# How the biaxial strain in the (001) plane must be set to reach the wanted mean nearest-neighbour distance in Ti2SiGe (C2/m)

Which biaxial strain in the (001) plane gives Ti2SiGe (C2/m) a mean nearest-neighbour distance of 2.6050 Å, within 0.0020 Å? Runs with PET-MAD-S 1.6 in UPET 0.3.1 settle this. Restrict the search to -1, 0, +1 and +2 %, since these are the only settings at which runs can be carried out.

The first run, at 0 %, gives 2.6152 Å. At present the value is too high. It is known that stretching a crystal usually moves its atoms apart, so the search moves to −1 %. This gives 2.6046 Å. This falls within the tolerance, which ends the search.